Worked example: a target effective hole mass among crystals of space group P2_1/c

Among 13 crystals of space group P2_1/c, we seek an effective hole mass of 1.435 mₑ, within 0.100 mₑ. Each trial is one PBE calculation in SIESTA.

Start from band gap, known for each candidate from earlier calculations.

```
candidate  band gap (eV)
BaSnO2              1.75
HfSiO4              2.99
BaPO3               5.27
HfSe2O6             4.05
SrMgO4              2.42
KAuO2               0.76
ScTaO4              3.64
PbS2O5              3.32
MgGeN2              2.13
Na2TaSbO6           2.53
PbSe2O5             2.43
RuOsP4              0.68
LaCuS2              1.32
```

For crystals of space group P2_1/c, earlier results show that those with a larger band gap mostly have a larger effective hole mass, so the choice follows band gap.

We start with SrMgO4: 2.682 mₑ. The result is above the target, so we move to a smaller band gap and take KAuO2, at 0.76 eV. Result: 1.492 mₑ. Its value matches 1.435 mₑ within the tolerance, so this is the crystal looked for.